## Picking a candidate from crystals that contain potassium with a given maximum zone-centre phonon frequency without LO shift

We have 11 crystals that contain potassium and want the one whose maximum zone-centre phonon frequency without LO shift is 194.3 cm⁻¹, give or take 20.0 cm⁻¹. Each candidate is calculated separately with r2SCAN in the unnamed plane-wave code. Previous calculations have already provided the volume per atom of all candidates, as shown here:

```
candidate,volume per atom (Å³)
KLaRu2O6 (Amm2),12.225
K2Na3Br5 (I4/mmm),30.594
K2TaSbO6 (Fm-3m),12.548
KTe2O6 (Fd-3m),15.544
KMgP (P4/nmm),24.924
K4PBr (R-3m),40.452
KLaTi2O6 (P4/mmm),11.924
K4ZnP2 (R-3m),34.154
KMg2InS4 (I-42m),25.188
K3Ta2NbO9 (P4/mmm),12.725
KLaHf2O6 (Amm2),13.882
```

What helps in picking candidates is that, for crystals that contain potassium, earlier results mostly pair a larger volume per atom with a lower maximum zone-centre phonon frequency without LO shift.

For KLaTi2O6, the first one tried, the maximum zone-centre phonon frequency without LO shift is 746.1 cm⁻¹. The result is above the target, so I moved to a crystal with a larger volume per atom, namely K2Na3Br5 (30.594 Å³). That gives 197.1 cm⁻¹. So this crystal is the one, found after two runs.